## Substitution energy screening of bismuth-doped crystals against a target value

Among 13 bismuth-doped crystals, one is sought whose substitution energy equals 1.328 eV to within 0.300 eV. Calculations with r2SCAN+rVV10 in the unnamed plane-wave code are made for a single candidate at a time. Earlier calculations give the following values of change in volume per atom for the candidates.

```
candidate  crystal structure                      defect  change in volume (%)
Ga2Se3                I4_1md  Bi-doped, cell of 40 atoms                   1.6
Mg2InAgS4              I-42m  Bi-doped, cell of 40 atoms                   2.3
Sb2TeSe2                 R3m  Bi-doped, cell of 35 atoms                   0.6
Ge3SnSe3S                 Pm  Bi-doped, cell of 32 atoms                   0.8
Si                      Ia-3  Bi-doped, cell of 64 atoms                   1.1
Sb2Te2Se                R-3m  Bi-doped, cell of 35 atoms                   0.5
Hf2Te3Se                P3m1  Bi-doped, cell of 24 atoms                  -0.4
CuInS2                 I-42d  Bi-doped, cell of 32 atoms                   1.7
MoO3                  P2_1/m  Bi-doped, cell of 32 atoms                   1.5
ZnS                      R3m  Bi-doped, cell of 30 atoms                   3.6
ScTaPb2O6               Pmm2  Bi-doped, cell of 40 atoms                  -0.2
TiZnO3                   R3c  Bi-doped, cell of 40 atoms                   3.3
HgSe             zinc blende  Bi-doped, cell of 32 atoms                   1.5
```

Earlier results for bismuth-doped crystals show that those with a larger change in volume per atom mostly have a higher substitution energy, and this guides the choice of candidates. The search starts with Bi-doped Sb2Te2Se, which gives -0.361 eV. Since the result is below the target, Bi-doped MoO3 is chosen next for its larger change in volume per atom of 1.5 %. Its result is 7.635 eV. A straight line through the two most recent results gives an estimated change in volume per atom of 0.7 % for the target. Bi-doped Sb2TeSe2, whose change in volume per atom of 0.6 % is the nearest available, gives -0.444 eV. Drawing a straight line through the two latest results gives a change in volume per atom of about 0.8 %. Bi-doped Ge3SnSe3S, with 0.8 %, is the nearest of those remaining and gives 0.590 eV. The result lies below the target. The next choice, Bi-doped Si, has a larger change in volume per atom of 1.1 % and gives 1.508 eV. This meets the target of 1.328 eV to within tolerance, and the search among the crystals ends.